### Which of the crystals of space group P4/nmm that contain oxygen has the volume per atom I was after

To find which of 16 crystals of space group P4/nmm that contain oxygen reaches a volume per atom of 17.68 Å³ (within 0.40 Å³), I ran PBEsol in VASP on one candidate after another. These are the candidates and their mean atomic mass, which I already had.

```
candidate	mean atomic mass (u)
CeMnSbO	83.20
LaIO	93.94
GdBrO	84.38
CrWSbO	93.40
Li2TiGeO5	23.82
CeBiS2O	85.84
Cd3SiO5	49.48
WMoO6	46.97
ZnGeO2	42.50
HfSiO	74.19
KCeTiO4	41.58
CrWPO	70.70
RbKO	46.85
PrClO	64.12
SnSO	55.59
La4BiSbO4	95.04
```

I chose the next candidate using a trend from earlier results: for crystals of space group P4/nmm that contain oxygen, a higher mean atomic mass mostly means a larger volume per atom. The first candidate is CrWSbO, and its volume per atom comes out as 18.80 Å³. With the value too high, the next candidate is CeBiS2O, with a lower mean atomic mass (85.84 u). It yields 20.95 Å³. That result for CeBiS2O goes against the trend, so the mean atomic mass alone doesn't decide it. I continued from this point. Since the value is too high, the next choice is CrWPO, whose mean atomic mass is lower at 70.70 u. The result is 15.82 Å³. Linearly, the last two results point to a mean atomic mass of about 76.19 u. The nearest remaining crystal is HfSiO with 74.19 u. It comes out at 12.71 Å³. That result for HfSiO goes against the trend, so the mean atomic mass alone doesn't decide it. I continued from this point. To bring the value up, GdBrO is chosen for its higher mean atomic mass (84.38 u). Result: 20.40 Å³. A linear estimate from the last two results gives a mean atomic mass of roughly 80.78 u, so I went with CeMnSbO (83.20 u), the closest left, and got 17.72 Å³. So this crystal is the answer, after six runs.